## LiFeP (P4/nmm): thickness of a film with (100) faces required for a given mean nearest-neighbour distance

Objective: a mean nearest-neighbour distance of 2.3207 Å ± 0.0030 Å for LiFeP (P4/nmm), reached by adjusting the thickness of a film with (100) faces. Method: SevenNet-0, run in SevenNet 0.13.0. Runs can only be made at the following settings: 3.7, 5.5, 7.3 and 9.2 Å.

Starting at 5.5 Å, the result is 2.3056 Å. Below target. A run at 3.7 Å is added to determine the direction and returns 2.2560 Å. The last step went the wrong way. The next run is on the other side, at 9.2 Å, and gives 2.3222 Å. That meets the target of 2.3207 Å within the set tolerance, so no further runs are needed.

The table below lists all runs described above, in the order in which they were made.

| thickness (Å) | mean nearest-neighbour distance (Å) |
|---|---|
| 5.5 | 2.3056 |
| 3.7 | 2.2560 |
| 9.2 | 2.3222 |